Which of the films that contain magnesium reaches the wanted surface energy

The aim here is to find which of 14 films that contain magnesium has a surface energy of 0.81 J/m² within 0.04 J/m², calculating the surface energy with SevenNet-0+D3(BJ) in SevenNet 0.13.0 for one candidate at a time. Known from earlier work, the mean nearest-neighbour distance of each candidate appears in the table below.

```json
[
  {"candidate": "MgHgTe2(11-20)", "crystal structure": "R3m", "film": "6.9 Å", "mean nearest-neighbour distance (Å)": 2.77},
  {"candidate": "MgSiN2(11-20)", "crystal structure": "P3m1", "film": "7.8 Å", "mean nearest-neighbour distance (Å)": 1.77},
  {"candidate": "Mg2ZnCdS4(11-20)", "crystal structure": "P3m1", "film": "10.1 Å", "mean nearest-neighbour distance (Å)": 2.38},
  {"candidate": "MgZnO2(11-20)", "crystal structure": "P3m1", "film": "8.2 Å", "mean nearest-neighbour distance (Å)": 1.94},
  {"candidate": "MgSnP2(110)", "crystal structure": "I-42d", "film": "8.4 Å", "mean nearest-neighbour distance (Å)": 2.49},
  {"candidate": "MgSnO3(11-20)", "crystal structure": "R-3", "film": "7.9 Å", "mean nearest-neighbour distance (Å)": 2.02},
  {"candidate": "MgZn2O3(100)", "crystal structure": "Cmc2_1", "film": "4.9 Å", "mean nearest-neighbour distance (Å)": 1.91},
  {"candidate": "Mg3Zn2O5(010)", "crystal structure": "Immm", "film": "8.6 Å", "mean nearest-neighbour distance (Å)": 2.10},
  {"candidate": "Mg2ZnO3(001)", "crystal structure": "Immm", "film": "4.5 Å", "mean nearest-neighbour distance (Å)": 2.08},
  {"candidate": "MgSiO3(001)", "crystal structure": "C2/m", "film": "16.7 Å", "mean nearest-neighbour distance (Å)": 1.70},
  {"candidate": "MgSe(110)", "crystal structure": "zinc blende", "film": "12.6 Å", "mean nearest-neighbour distance (Å)": 2.53},
  {"candidate": "MgZr2O5(001)", "crystal structure": "Cmcm", "film": "15.6 Å", "mean nearest-neighbour distance (Å)": 2.01},
  {"candidate": "Mg6SiGe2(100)", "crystal structure": "Immm", "film": "4.5 Å", "mean nearest-neighbour distance (Å)": 2.70},
  {"candidate": "MgCdS2(11-20)", "crystal structure": "R3m", "film": "6.1 Å", "mean nearest-neighbour distance (Å)": 2.42}
]
```

For films that contain magnesium, previous results indicate that the surface energy is mostly lower when the mean nearest-neighbour distance is larger, and the search made use of this.

The search begins with MgZr2O5(001), which gives a surface energy of 1.67 J/m². Since the result lies above the target, the next candidate has a larger mean nearest-neighbour distance. It is MgSe(110), at 2.53 Å, and it gives 0.70 J/m². A linear estimate from the two latest results places the target near a mean nearest-neighbour distance of 2.47 Å, so MgSnP2(110), whose mean nearest-neighbour distance of 2.49 Å is the closest among those remaining, is next. It gives 0.83 J/m². That matches 0.81 J/m² within the tolerance, so this crystal is the one being looked for.